Sought is the one among 12 crystals of space group I-4m2 whose density equals 8.2 g/cm³ within 0.2 g/cm³. Each candidate is calculated in turn with PBEsol using VASP 6.6.1. Already available for all candidates is the mean atomic mass, listed here.

```
candidate  mean atomic mass (u)
Al2GaP3                      36
Ta2Ge2SnC                   106
GaGeSbS4                     56
LaCoNiGe2                    80
LaCoAgGe2                    90
TlAuTe2                     164
SrLiGaP2                     45
ZrTiS4                       45
Au4NCl                      140
Hg3TeS2                     132
Zr2Ge2SnC                    76
FeCo2Ni                      58
```

Earlier results for crystals of space group I-4m2 show that those with a higher mean atomic mass mostly also have a higher density. This guides the choice of candidates.

A first calculation, for Au4NCl, yields a density of 13.0 g/cm³.

Since the result is too high, the next candidate has a lower mean atomic mass. Zr2Ge2SnC, with 76 u, gives 5.5 g/cm³.

From a linear estimate through the last two results, the target lies near a mean atomic mass of 99 u. The closest remaining candidate is Ta2Ge2SnC, at 106 u, which gives 8.3 g/cm³.

Since the result falls within the tolerance of the target, this crystal is the answer and the search ends.